**Determination of the biaxial strain in the (001) plane that gives SiC (zinc blende) a specified mean nearest-neighbour distance**

The search concerns SiC (zinc blende) and asks which biaxial strain in the (001) plane brings its mean nearest-neighbour distance to 1.880 Å, within 0.001 Å. The answer is obtained from MACE-MPA-0+D3(BJ) calculations in MACE 0.3.16. Calculations are available only at -3, -2, -1 and 0 %.

A first calculation at 0 % yields 1.886 Å.

Stretching a crystal usually moves its atoms apart, as is known. As the value so far is too high, the search continues with -1 %, which produces 1.880 Å.

The result meets the target of 1.880 Å within the tolerance, so the search stops after two runs.